The in-plane stress of C (R-3m) as the biaxial strain in the (0001) plane is varied

The aim was an in-plane stress of 13.259 GPa for C (R-3m), within 3.000 GPa, by varying the biaxial strain in the (0001) plane. Calculations used LDA in GPAW 26.7.0. Only -2, -1, +1 and +2 % are available as settings for the runs.

The first run, at -1 %, gives -14.267 GPa.

The current result is too low. Because more stretching needs more tensile stress, the search moved to +2 %, which gave 24.558 GPa.

From a straight line through the last two results, the target lies at about +1.1 %. At +1 %, the closest setting, the value is 12.897 GPa.

The result is close enough to 13.259 GPa, so no further runs were needed.